Goal: find, among 15 crystals that contain niobium, a crystal whose mean nearest-neighbour distance is 2.2337 Å give or take 0.0200 Å. Method: r2SCAN, code: VASP 6.6.1, one crystal per run.

Below is the mean atomic mass of each candidate, known before the search starts.

```
candidate      structure  mean atomic mass (u)
NbCu3Te4           I-42m                    99
NbIr2MoSi2        Pmn2_1                   105
Sr3TaNb2O9         P-3m1                    52
Nb3VCN3             Pmm2                    48
Ta3Nb3Al2           Pmm2                   109
HfNbN2            P4/mmm                    75
Nb12BiSb3           Fm-3                   106
NbRhGe      half-Heusler                    89
TaNbSi2           P4/mmm                    83
TiTa2Nb3N6          P3m1                    64
Zr2TiNbSi4            Pm                    54
Ta2NbRu3          P4/mmm                   126
HfNbNO3             P2_1                    56
Nb3Ag4            I4/mmm                   101
Ta3NbC4             C2/m                    85
```

To pick candidates we lean on earlier results for crystals that contain niobium: those with a higher mean atomic mass mostly have a larger mean nearest-neighbour distance.

We begin with NbRhGe and obtain 2.5724 Å.

The result is above the target. We move to a lower mean atomic mass and pick HfNbNO3 (56 u), which gives 2.0111 Å.

Drawing a straight line through the last two points, we expect the target near a mean atomic mass of 69 u. So we take TiTa2Nb3N6 (64 u) and get 2.2098 Å.

Below target, so we go to HfNbN2, whose mean atomic mass is higher at 75 u. Result: 2.2363 Å.

That meets the target of 2.2337 Å within the tolerance, and the search stops here.